On the thickness of a film with (100) faces required for a given work function of Sc4AlN5 (C2/m)

For Sc4AlN5 (C2/m), the thickness of a film with (100) faces is sought at which the work function comes to 3.21 eV, within 0.01 eV. Each run is a calculation with PBE in Quantum ESPRESSO. The set of settings at which calculations were possible is limited to 4.5, 9.1, 13.6 and 18.2 Å.

The first calculation, at 13.6 Å, gives 3.24 eV.

Being too high, the first value calls for a second run, since the appropriate direction cannot be inferred from one result. At 18.2 Å, the value is 3.21 eV.

This value meets the target of 3.21 eV within the tolerance, so no further runs are required.